Searching crystals of space group P3m1 that contain phosphorus for a target estimated Vickers hardness

Target: estimated Vickers hardness of 5.6 GPa ± 0.2 GPa among 11 crystals of space group P3m1 that contain phosphorus. Candidates are calculated one by one with MACE-MPA-0 in MACE 0.3.16. From earlier calculations, the volume per atom of each candidate is known:

| candidate | volume per atom (Å³) |
|---|---|
| Al3PN2 | 13.55 |
| Ga8Sb3As3P2 | 25.26 |
| In3As2P | 28.63 |
| Al6As3P2N | 20.33 |
| In8Sb3As3P2 | 31.20 |
| AlGa2SbP2 | 23.66 |
| Al2GaB3P6 | 15.95 |
| GaB2As2P | 15.88 |
| Ga6Sb2P3N | 21.88 |
| Al3As2P | 22.42 |
| Ga6As3P2N | 20.72 |

In earlier results for crystals of space group P3m1 that contain phosphorus, volume per atom and estimated Vickers hardness mostly move in opposite directions: a larger volume per atom goes with a lower estimated Vickers hardness. The next candidate is chosen on that basis. The search starts at Al3PN2, which gives an estimated Vickers hardness of 9.9 GPa. Too high. Ga8Sb3As3P2, whose volume per atom is 25.26 Å³, is larger in volume per atom and gives 4.4 GPa. A linear estimate puts the target at a volume per atom of about 22.71 Å³. Al3As2P comes nearest with 22.42 Å³ and yields 5.6 GPa. This crystal matches the target within the tolerance, which ends the search after three runs.